The question is which of 9 crystals of space group Imm2 that contain sulfur has a band gap of 1.96 eV, within 0.08 eV. The band gap was calculated for one candidate at a time, with TPSS in VASP 6.6.1. The geometries used here come from an earlier relaxation with r2SCAN. The mean atomic mass is already known for all candidates:

```
candidate,mean atomic mass (u)
Cd3SeS2,80.1
Hg3TeSeS,140.1
Zn3TeSeS,72.5
Zn5SeS4,53.4
Hg5SeS4,121.0
WMoS3O,65.3
Cd3TeSeS,96.0
Mg5SeS4,32.9
Cd5SeS4,76.9
```

Among crystals of space group Imm2 that contain sulfur, a higher mean atomic mass has generally gone together with a smaller band gap in earlier results. The selection here is guided accordingly.

1. The first candidate is Cd3SeS2, with a calculated band gap of 1.04 eV.
2. The value is too low. Moving to a lower mean atomic mass, the next candidate was Zn5SeS4, with 53.4 u, and it gave 2.01 eV.

With this result, the crystal sought has been found, after two runs.